Which thickness of a film with (10-10) faces brings the electron affinity of GaAs (wurtzite) to 4.17 eV? We accept anything within 0.02 eV. To find out, we run LDA in VASP. There are runs at 3.4, 6.9, 10.3 and 13.7 Å. Those are the only settings we can use.

The search begins at 3.4 Å, which gives 3.73 eV.

At the extreme setting used first, the computed value is too low. The remaining settings lie on a single side, and 10.3 Å is taken next. It gives 4.10 eV.

The value improved but has not reached the target. So we continue to 13.7 Å, which gives 4.18 eV.

This is close enough to 4.17 eV. We are done, after three runs.